Tuning the volume per atom of Nb2SnPbO6 (P4/mmm) by biaxial strain in the (100) plane

Target: a volume per atom of 13.235 Å³ ± 0.020 Å³ for Nb2SnPbO6 (P4/mmm). Parameter varied: biaxial strain in the (100) plane. Method: PBEsol, VASP 6.6.1. The available settings are limited to 0, +0.8, +1.6 and +2.4 %, and each run uses one of these.

The first run is made at 0 % and gives 13.082 Å³. The current result is too low. It is known that stretching a crystal usually gives it more volume, so the search moves to +1.6 %, where the value is 13.370 Å³. The last two runs, joined by a straight line, place the target at about +0.85 %. At +0.8 %, the nearest setting available, the result is 13.225 Å³. The result agrees with the target of 13.235 Å³ to within the tolerance, so the search is complete after three runs.